**Which strain along [100] under uniaxial stress gives CaHfNi4Si4 (C2/m) the right uniaxial stress**

At which strain along [100] under uniaxial stress does CaHfNi4Si4 (C2/m) reach a uniaxial stress of -3.31 GPa, within 0.30 GPa? We answer that by running PET-OMat-S calculations in UPET. We can only run it at -2, -1, +1 and +2 %, so those are the settings to pick from.

The first run, at -1 %, gives -1.66 GPa. The value so far is too high, and we know that more stretching needs more tensile stress. That points us to -2 %, which gives -3.26 GPa. That's within the tolerance of the target, so we can stop here.